## Adjustment of biaxial strain in the (0001) plane to reach the required volume per atom of Si6Ge (R3m)

For Si6Ge (R3m), the biaxial strain in the (0001) plane was sought at which the volume per atom equalled 19.899 Å³ to within 0.050 Å³. All runs used LDA in SIESTA 5.4.2. Only the settings -1, 0, +1 and +2 % were available for runs.

The starting point was 0 %. The result was 20.212 Å³.

The last result was too high. The next setting, -1 %, was chosen on the side indicated by the fact that stretching a crystal usually gives it more volume. It gave 19.898 Å³. The result met the target of 19.899 Å³ within the tolerance, so no further runs were made.